Screening films that contain tin for a specified surface energy

Exercise: which of 10 films that contain tin has a surface energy of 1.700 J/m², within 0.040 J/m²? The surface energy is calculated with PBEsol in VASP, one candidate at a time. From earlier calculations, the candidates have the following values of mean nearest-neighbour distance.

```json
[
  {"candidate": "Mg6SiSn2(001)", "crystal structure": "Immm", "film": "21.0 Å", "mean nearest-neighbour distance (Å)": 2.7879},
  {"candidate": "SnSb(100)", "crystal structure": "Pmna", "film": "6.0 Å", "mean nearest-neighbour distance (Å)": 2.8980},
  {"candidate": "Sn2PbO3(010)", "crystal structure": "P2_1/m", "film": "5.9 Å", "mean nearest-neighbour distance (Å)": 2.1639},
  {"candidate": "NiCu2Sn(100)", "crystal structure": "Pmmn", "film": "4.3 Å", "mean nearest-neighbour distance (Å)": 2.5106},
  {"candidate": "CoAg2Sn(100)", "crystal structure": "P4/nmm", "film": "6.1 Å", "mean nearest-neighbour distance (Å)": 2.6000},
  {"candidate": "Cs2SnBrCl5(100)", "crystal structure": "I4mm", "film": "11.1 Å", "mean nearest-neighbour distance (Å)": 2.7145},
  {"candidate": "Ge4SnTe4S(11-20)", "crystal structure": "R3m", "film": "4.2 Å", "mean nearest-neighbour distance (Å)": 2.6670},
  {"candidate": "CdSnAs2(11-20)", "crystal structure": "R-3m", "film": "4.0 Å", "mean nearest-neighbour distance (Å)": 2.5283},
  {"candidate": "Sn3N4(0001)", "crystal structure": "P6_3/m", "film": "5.2 Å", "mean nearest-neighbour distance (Å)": 2.0104},
  {"candidate": "AuPdSn6Bi2(001)", "crystal structure": "P2", "film": "5.9 Å", "mean nearest-neighbour distance (Å)": 2.7940}
]
```

For films that contain tin, earlier results show that those with a larger mean nearest-neighbour distance mostly have a lower surface energy, so the choice follows mean nearest-neighbour distance.

The search begins with Mg6SiSn2(001), giving 0.713 J/m². To bring the value up, we choose a smaller mean nearest-neighbour distance. Sn2PbO3(010) has 2.1639 Å and gives 0.490 J/m². With Sn2PbO3(010), the result departs from the target despite the rule of thumb. Mean nearest-neighbour distance is therefore not everything, and we proceed. Since the value is too low, Sn3N4(0001) follows, its mean nearest-neighbour distance being smaller at 2.0104 Å. It yields 1.716 J/m². This crystal meets the tolerance and ends the search.